This search asks which share of Hf replaced by Ti gives ZrHf3O8 (I-42m) a band gap of 4.435 eV, within 0.100 eV. The calculations are done with PBEsol in CP2K 2026.2. The geometries used here come from an earlier relaxation with r2SCAN. Runs can be done at 0, 33.3, 66.7 and 100 %, but not at any setting in between or beyond.

The search begins at 66.7 %, with a result of 3.182 eV.

The value is below the target, but one run alone cannot tell us which way to move. A second run at 100 % gives 2.485 eV.

From a straight line through the two latest results, the target should be reached at about 7 %. Running at 0 %, the nearest option, gives 4.420 eV.

That is close enough to the target of 4.435 eV, so the search ends after three runs.